We search 11 crystals that contain silicon for a longitudinal speed of sound of 5.624 km/s, within 0.100 km/s, calculating one candidate at a time with SevenNet-0 in SevenNet. We know the volume per atom of every candidate from earlier calculations. The table shows them.

```
candidate     structure  volume per atom (Å³)
Ni4Si3Ge         P2_1/m                12.541
ZrSiC2           P6_3mc                13.160
Mg2SiSnN4          P2_1                12.494
TiNiSi            P-62m                13.127
W2Si3Ge            Amm2                14.126
CoNiRuSi6          I4mm                13.837
NbWSi4             Cmmm                14.430
Pd2SiGe          Pmc2_1                15.748
ZnSiO3              R3c                 8.715
Ta2V2Si4AsP3       I4mm                14.577
Si5Sn7               Cm                28.850
```

Among crystals that contain silicon, a larger volume per atom mostly goes with a lower longitudinal speed of sound, judging by earlier results. That guides our choice here. We start with Mg2SiSnN4, and its longitudinal speed of sound comes out at 7.516 km/s. That is too high, so we pick a crystal with a larger volume per atom: Pd2SiGe, at 15.748 Å³, which gives 4.301 km/s. If we draw a straight line through the last two points, the target sits near a volume per atom of 14.409 Å³. The closest remaining candidate is NbWSi4, at 14.430 Å³, and it gives 6.221 km/s. A straight line through the last two results aims at a volume per atom near 14.840 Å³. So we run Ta2V2Si4AsP3, whose volume per atom of 14.577 Å³ is the closest left, and get 5.553 km/s. That matches what we want, so this crystal is our answer.